For S (R-3), the volume per atom should reach 21.788 Å³, give or take 0.400 Å³. The setting varied is the pressure, and each run uses HSE06+D3 in VASP 6.6.1. Runs are available only at the following settings: 0, 2, 4 and 8 GPa.

A first run at 4 GPa yields 19.842 Å³.

The value so far is too low. Since pressure lowers the volume per atom, the next setting to try is 2 GPa, and it gives 21.673 Å³. That falls within the tolerance, which completes the search in two runs.